We look for the share of In replaced by Al that brings the lattice parameter b of In3AsP2 (Cm) to 3.918 Å, within 0.010 Å, calculating each setting with PBEsol in VASP. We can only run the calculations at 0, 33.3, 50, 83.3 and 100 %.

The search opens with a run at 0 %, which gives 4.200 Å. The value from the first run, made at the extreme setting, is too high. With only one direction left, we take 33.3 % next. The result is 4.098 Å. We keep going in the same direction, to 50 %, since the last step did not go far enough. The result is 4.044 Å. A straight line through the last two runs reaches the target at about 89 %. The nearest available setting is 83.3 %, which gives 3.958 Å. The linear estimate from the last two runs puts the target near 99 %. We run at 100 %, the closest setting available, and get 3.912 Å. That result is close enough to the target of 3.918 Å, and we stop after five runs.